Tuning the density of GaInSb2 (R3m) through the biaxial strain in the (0001) plane

For GaInSb2 (R3m), the goal is a density of 5.45 g/cm³ within 0.01 g/cm³, and PBE calculations in VASP are used to find the biaxial strain in the (0001) plane that achieves it. Runs were possible at -2.4, -1.6, -0.8 and 0 % and at no other settings, which limits the question to these points.

At -2.4 %, the initial run gives 5.54 g/cm³.

The value so far was too high. Because stretching a crystal usually lowers its density, the next run used -1.6 %, which gave 5.47 g/cm³.

The direction was right, the distance not yet sufficient, so the next run at -0.8 % gives 5.41 g/cm³.

The target of 5.45 g/cm³ falls between the results for -1.6 % and -0.8 %, and since no setting lies between these two, the search stops here without success. Of the pair, -1.6 % comes closest, at 5.47 g/cm³. A linear estimate between the two gives about -1.33 %.